**Pressure needed for the target lattice parameter a of TaV2 (cubic Laves)**

This report tracks a search for the pressure that brings the lattice parameter a of TaV2 (cubic Laves) to 7.0905 Å within 0.0040 Å, using SevenNet-l3i5 in SevenNet. Calculations can be run at 0, 2, 4 and 6 GPa and at no other settings.

At 0 GPa, the first run gives 7.1387 Å. The value so far is too high. Since pressure usually shortens the lattice parameters, the next run used 2 GPa, which gave 7.1148 Å. By a straight line through the last two points, the target lies near 4.0 GPa. At 4 GPa, the closest available, the result is 7.0915 Å. The result meets the target of 7.0905 Å within tolerance, and the search is complete.